Searching crystals of space group C2 for a target band gap

The search asks which of 10 crystals of space group C2 has a band gap of 1.241 eV, within 0.080 eV. The band gap is calculated with PBE+D3 in CP2K, one candidate at a time. Earlier calculations give the volume per atom of each candidate, and these values are listed in the following table.

\begin{tabular}{lr}
\hline
candidate & volume per atom (Å³) \\
\hline
SnSiO4 & 17.5 \\
TeSe5 & 27.1 \\
Ag2P2Te5S & 28.3 \\
Ga2In2SbAs2P & 26.8 \\
Cu2IN & 20.1 \\
TeSe2 & 27.8 \\
As4S3O3 & 21.2 \\
SiS2 & 25.6 \\
Hg3SeS2 & 24.8 \\
P4S3O3 & 19.3 \\
\hline
\end{tabular}

The choice of candidates followed a trend seen in earlier results for crystals of space group C2, where a larger volume per atom mostly comes with a smaller band gap. Calculating TeSe5 first yields a band gap of 0.427 eV. Since the value lies below the target, the search moves to a smaller volume per atom and takes Hg3SeS2 (24.8 Å³), which yields 0.768 eV. The last two results, joined by a straight line, point to a volume per atom of about 21.6 Å³. Since As4S3O3 comes nearest among those left, with 21.2 Å³, it is calculated next and gives 2.071 eV. The search ended after three runs without a match. Taken together, the results so far and the rule that guided the search point to a crystal with a volume per atom between 21.2 Å³ and 24.8 Å³, but none of the untried candidates falls in that range. The closest result was that of Hg3SeS2, at 0.768 eV.